**Search among films that contain aluminium for a target electron affinity**

Which of 11 films that contain aluminium has an electron affinity of 4.931 eV, within 0.060 eV? Candidates are calculated one by one, using AM05 in SIESTA. All structures were first relaxed at the PBE level. For each candidate, the band gap from previous calculations is tabulated below.

| candidate | crystal structure | film | band gap (eV) |
|---|---|---|---|
| AlGa4As5(010) | Cm | 6.1 Å | 0.368 |
| AlGaIn2N4(010) | Cm | 6.7 Å | 1.092 |
| Al2BiAs(11-20) | P3m1 | 12.8 Å | 0.659 |
| Al3AsP2(11-20) | P3m1 | 5.9 Å | 0.276 |
| Al2O3(0001) | R-3c | 6.6 Å | 5.013 |
| Al4SbAs2P(11-20) | R3m | 4.1 Å | 1.922 |
| GaAl3N4(010) | Cm | 7.9 Å | 2.458 |
| Ga3AlAs4(010) | Cm | 10.2 Å | 0.891 |
| Al2Ga3Sb5(11-20) | R3m | 8.8 Å | 0.785 |
| Al2GaAs2P(010) | Imm2 | 18.0 Å | 1.022 |
| Al2In3P5(11-20) | R3m | 8.2 Å | 1.468 |

Earlier results for films that contain aluminium show that those with a larger band gap mostly have a smaller electron affinity. This guides the choice of candidates. Starting with Ga3AlAs4(010), the electron affinity comes out at 4.018 eV. This is below the target, so a crystal with a smaller band gap was chosen next: Al3AsP2(11-20), whose band gap is 0.276 eV. It gives 4.972 eV. The result lies within tolerance of the target of 4.931 eV, so the search closes with this crystal.